The search covers 11 crystals of space group P3_121, and ends when a candidate with a band gap of 1.9 eV, within 0.2 eV, is found. Each PBEsol calculation is done in the unnamed plane-wave code.

The candidates and their volume per atom, taken from earlier calculations, are shown below.

| candidate | volume per atom (Å³) |
|---|---|
| SnO2 | 16.646 |
| TiO2 | 19.627 |
| GaAsO4 | 13.831 |
| GeSe2 | 26.077 |
| GeO2 | 13.636 |
| GaPO4 | 12.952 |
| S | 24.809 |
| Se | 24.112 |
| Te | 32.049 |
| CdS | 21.858 |
| SiO2 | 12.835 |

In earlier results for crystals of space group P3_121, those with a larger volume per atom have mostly had a smaller band gap. This trend, which holds for crystals of space group P3_121, is used to guide the choice.

The search starts with TiO2, which gives 3.4 eV. Too high, so S is chosen next for its larger volume per atom of 24.809 Å³. Its result is 1.9 eV. The search is complete after two runs, as this is the crystal sought.